**Pressure as a control on the band gap of CdTe (zinc blende)**

At which pressure does the band gap of CdTe (zinc blende) come to 1.68 eV, within 0.01 eV? Calculations with HSE06 in VASP 6.6.1 are used to answer this. Before these calculations, all structures were relaxed with r2SCAN. Runs are possible at 0, 1, 2, 3 and 4 GPa only, so the answer has to be one of these settings.

Starting at 1 GPa, the calculation gives 1.61 eV.

This is too low, and one run does not show which way to go, so a second run is made at 3 GPa. It gives 1.75 eV.

According to a straight line through the two latest runs, the target should be met near 2.0 GPa. The nearest setting, 2 GPa, gives 1.68 eV.

That result lies close enough to 1.68 eV, so no further run is needed.